## Finding the pressure that gives TaNbS5 (Imma) the mean nearest-neighbour distance I want

The aim is to locate the pressure for which the mean nearest-neighbour distance of TaNbS5 (Imma) comes to 2.3405 Å within 0.0006 Å, using PET-OMat-S in UPET. The choice is restricted to 0, 0.5, 1, 1.5 and 2 GPa, since those are the only settings at which runs can be made.

A first calculation at 0 GPa comes out at 2.3523 Å. Because pressure usually brings the atoms closer together, a result that is too high points toward 1 GPa. Running that setting gives 2.3463 Å. Following a linear estimate based on the last two runs, the target lies near 1.97 GPa. The nearest available choice, 2 GPa, gives 2.3405 Å. That is within the tolerance of the target, so the search stops here.

All of the runs mentioned so far are collected below, in the order in which they were made.

| pressure (GPa) | mean nearest-neighbour distance (Å) |
|---|---|
| 0 | 2.3523 |
| 1 | 2.3463 |
| 2 | 2.3405 |